**Target volume per atom for ZrHf3O8 (Pmm2): search over the biaxial strain in the (100) plane**

This page records a search for the biaxial strain in the (100) plane that gives ZrHf3O8 (Pmm2) a volume per atom of 11.19 Å³, within 0.03 Å³. All runs were made with MACE-MPA-0 in MACE 0.3.16. No settings other than -2.4, -1.2, 0, +1.2 and +2.4 % are accessible for the runs.

A starting run at 0 % yields 11.40 Å³. It is known that stretching a crystal usually gives it more volume. With the current value too high, the search was therefore moved to -1.2 %, which gave 11.25 Å³.

The last step went the right way but not far enough, so -2.4 % is tried next. It gives 11.09 Å³. Since no setting lies between -2.4 % and -1.2 %, and neither of their results is within the tolerance of the target, the search stops here. The target of 11.19 Å³ is bracketed by the two results. The closest result is 11.25 Å³, at -1.2 %, and a straight-line estimate gives about -1.7 % for 11.19 Å³.